Out of 11 crystals that contain oxygen, which has a band gap of 2.2 eV, within 0.1 eV? I computed candidates one after another with r2SCANh in the unnamed code. The crystal structures used here were relaxed with rVV10 first. For all candidates the mean atomic mass is known already:

| candidate | structure | mean atomic mass (u) |
|---|---|---|
| Sr2TaBiO6 | Pmm2 | 66.1 |
| MoO3 | P2_1/m | 36.0 |
| TaSn2BiO6 | Pmm2 | 72.3 |
| MoO3 | P2_1/c | 36.0 |
| Cr3InCl4O4 | Pmm2 | 39.7 |
| MoO3 | Pnma | 36.0 |
| Pb2SeO | P-4m2 | 127.3 |
| Pb2TeO | P-4m2 | 139.5 |
| Pb2SO | P-4m2 | 115.6 |
| TaPb2BiO6 | Pmm2 | 90.0 |
| Ba2TaBiO6 | Pmm2 | 76.1 |

Going by past results for crystals that contain oxygen, those with a higher mean atomic mass mostly show a smaller band gap, and the candidate is chosen accordingly.

First up: Sr2TaBiO6, giving 2.7 eV. Since the value is too high, the next candidate is TaPb2BiO6, whose mean atomic mass is higher (90.0 u). Result: 2.2 eV. That is the one, so no further candidates need to be checked.